Pressure as a control parameter for the density of HfTiN2 (P4/mmm)

Calculations at the PBEsol level with VASP 6.6.1 were used to find the pressure for which the density of HfTiN2 (P4/mmm) equals 10.18 g/cm³ to within 0.01 g/cm³. No runs are possible at settings other than 0, 2, 4 and 6 GPa.

The first calculation, performed at 0 GPa, yielded 10.11 g/cm³. The value obtained so far was too low. Since pressure raises the density, the search moved to 4 GPa, which gave 10.25 g/cm³. A linear estimate from the previous two runs suggests 2.0 GPa. Accordingly, 2 GPa was chosen as the nearest available setting, yielding 10.18 g/cm³. The target of 10.18 g/cm³ is thus met within the tolerance, and the search was concluded after three runs.